**Search for a target maximum zone-centre phonon frequency without LO shift among crystals that contain arsenic**

The aim is to identify, among 13 crystals that contain arsenic, a crystal whose maximum zone-centre phonon frequency without LO shift is 371 cm⁻¹ to within 10 cm⁻¹. Candidates are calculated one after another with r2SCAN using the unnamed plane-wave code. Each candidate's mean nearest-neighbour distance has already been calculated. The values are given in the table below.

```
candidate    structure  mean nearest-neighbour distance (Å)
AlGaInAs3           Cm                                2.481
Ga3As2P           Imm2                                2.393
Al7Sb3As4          R3m                                2.512
Cd2GeSnAs4         I-4                                2.521
Ga5AsP3N           R3m                                2.246
SrVNiAs2         I-4m2                                2.593
Cs4CdAsP           R3m                                3.132
AlInBiAs            Pm                                2.606
Ga6AsPN4          P3m1                                2.032
In2AsN             R3m                                2.297
MgSiAsP     I2_12_12_1                                2.359
FeAs2             Pnnm                                2.360
Al5SbAs4          Imm2                                2.478
```

For crystals that contain arsenic, earlier results indicate that mean nearest-neighbour distance and maximum zone-centre phonon frequency without LO shift mostly move in opposite directions. Candidates with a larger mean nearest-neighbour distance are therefore expected to have a lower maximum zone-centre phonon frequency without LO shift.

Calculated first, AlGaInAs3 has a maximum zone-centre phonon frequency without LO shift of 352 cm⁻¹. Since the result is below target, Al5SbAs4 is chosen for its smaller mean nearest-neighbour distance of 2.478 Å. It gives 368 cm⁻¹. As the result falls within the tolerance, this crystal is the one the search was for.